The aim is to locate the biaxial strain in the (001) plane for which the mean nearest-neighbour distance of TiNiGe2 (Pmn2_1) comes to 2.436 Å within 0.001 Å, using PBEsol in VASP 6.6.1. Only -2.25, -1.5, -0.75 and 0 % are available as settings for the runs.

The first run, at 0 %, gives 2.442 Å. At this point the result is too high. We know that stretching a crystal usually moves its atoms apart, so the search moves to -0.75 %, and that run gives 2.436 Å. This is close enough to the target of 2.436 Å, and the search ends after two runs.